### Finding a target shear modulus among crystals that contain gallium

This memo tracks a search through 9 crystals that contain gallium for a shear modulus of 37 GPa, within 1 GPa. Each candidate is run separately with PET-OMat-S+D3(BJ) in UPET. The volume per atom for each candidate is already known from earlier calculations:

```
candidate	volume per atom (Å³)
Ga3Te2Se (Cm)	28.2
Ga4In4Sb4As3P (P3m1)	28.3
Al2Ga5InP8 (Cm)	20.8
AlGaIn2Se3S (P3m1)	25.9
GaIn3Se4 (P2_1/m)	28.2
AlGa3Te2Se2 (P3m1)	27.2
Ga7Sb3As4 (R3m)	25.4
GaAsP2 (Cm)	19.0
GaIn3Se3S (Cm)	27.3
```

For crystals that contain gallium, earlier results point to a trend: as the volume per atom goes up, the shear modulus mostly goes down. So a larger volume per atom suggests a lower shear modulus, and we pick accordingly.

1. First up is GaIn3Se3S, with a shear modulus of 17 GPa.
2. The result is below target, so a smaller volume per atom is called for. Al2Ga5InP8 has 20.8 Å³ and comes out at 45 GPa.
3. Above target, so on to Ga7Sb3As4, where the volume per atom is larger (25.4 Å³). It gives 32 GPa.

That wraps up the search. Going by the results so far and the rule we used to guide it, the crystal we want should have a volume per atom between 20.8 Å³ and 25.4 Å³, but none of the untried candidates falls in that range. The closest result was Ga7Sb3As4's, at 32 GPa.